For K2GeSnCl6 (Pm), the biaxial strain in the (100) plane is varied until the mean nearest-neighbour distance is 2.5815 Å within 0.0007 Å. All runs use PET-OMAD-S in UPET. Runs are possible only at the following settings: -1.5, -0.75, 0, +0.75 and +1.5 %.

Starting at 0 % gives 2.5874 Å. So far the result is too high, and because stretching a crystal usually moves its atoms apart, the search moves to −0.75 %: 2.5845 Å.

By a straight line through the last two runs, the target lies near −1.53 %. At −1.5 %, the nearest available setting, the result is 2.5811 Å. That is close enough to the target, so the search stops here.